At which biaxial strain in the (11-20) plane does the mean nearest-neighbour distance of SiC (wurtzite) reach 1.8983 Å, within 0.0010 Å? Calculations with PET-MAD-S 1.6 in UPET 0.3.1 answer this question. At present, runs can be set up at 0, +0.8, +1.6 and +2.4 % only.

The first run, at 0 %, gives 1.8851 Å. Because stretching a crystal usually moves its atoms apart, a value that is too low calls for a move toward +0.8 %. The run there gives 1.8903 Å. A straight line through the last two runs reaches the target at about +2.03 %. The nearest available setting is +2.4 %, which gives 1.9001 Å. Since the results at +0.8 % and +2.4 % bracket the target, +1.6 % is tried next and gives 1.8953 Å. Although 1.8983 Å lies between the results for +1.6 % and +2.4 %, two neighbouring settings, neither is within the tolerance, and the search stops without a match. The nearer is +2.4 %, giving 1.9001 Å. Linear interpolation between them reaches the target at about +2.10 %.

In the table that follows, each run is given in the order in which it was performed.

```
strain (%)  mean nearest-neighbour distance (Å)
0                                        1.8851
0.8                                      1.8903
2.4                                      1.9001
1.6                                      1.8953
```